# Searching crystals that contain tungsten for a chosen effective electron mass

Using SIESTA with PBEsol, the effective electron mass is calculated for one candidate at a time, to find which of 8 crystals that contain tungsten has a value of 1.6 mₑ, within 0.1 mₑ. A separate method, PBE, was used to relax the crystal structures before these calculations were made. The band gap of each candidate is already known from earlier calculations and is listed in the table below.

| candidate | band gap (eV) |
|---|---|
| CrWO6 (Cmm2) | 0.9 |
| ZnCdW2O8 (P2) | 2.9 |
| Al3In3WO12 (R3) | 2.5 |
| ZnWO4 (P2/c) | 2.8 |
| Na3WN3 (Cc) | 1.7 |
| Al5InWO12 (P1) | 2.8 |
| AlIn5WO12 (P1) | 1.9 |
| MgZnW2O8 (P2) | 2.9 |

Earlier results for crystals that contain tungsten show that those with a larger band gap mostly also have a larger effective electron mass. This was used to guide the choice of candidates.

Starting with Na3WN3, the effective electron mass comes out as 0.8 mₑ.

The value is too low. The next choice is therefore ZnWO4, which has a larger band gap of 2.8 eV, and its result is 1.3 mₑ.

Since the result is below the target, a crystal with a larger band gap is chosen next. This is ZnCdW2O8, whose band gap is 2.9 eV, and it gives 1.6 mₑ.

This is within the tolerance of the target, so this crystal is the one that was looked for.